## Identification of a crystal with the required minimum direct gap among crystals that contain cadmium

Among 10 crystals that contain cadmium, one with a minimum direct gap of 3.8 eV within 0.1 eV is searched for. Each candidate is calculated in turn with LDA using Elk. Structures relaxed beforehand with PBE+D3(BJ) were used. The candidates are listed with their known mean atomic mass.

| candidate | structure | mean atomic mass (u) |
|---|---|---|
| MgCdCl4 | C2/m | 46.42 |
| CdH2O2 | P-3m1 | 29.28 |
| ZnCdI2Br2 | Pmm2 | 98.57 |
| Cd2BrCl3 | P3m1 | 68.51 |
| CdS | wurtzite | 72.23 |
| CaCdCl4 | P2/m | 49.05 |
| CaCdI4 | P2/m | 110.01 |
| CdHgI4 | P-4m2 | 136.77 |
| CdHgBr4 | P-4m2 | 105.44 |
| CdCl2 | P4_2/nmc | 61.10 |

Among crystals that contain cadmium, a higher mean atomic mass has mostly been found together with a smaller minimum direct gap in earlier calculations, and the search is guided accordingly. A minimum direct gap of 1.8 eV is obtained for ZnCdI2Br2, the first candidate. The result is too low. MgCdCl4, whose mean atomic mass is lower at 46.42 u, follows and gives 3.8 eV. With two runs made in total, this crystal is identified as the one sought.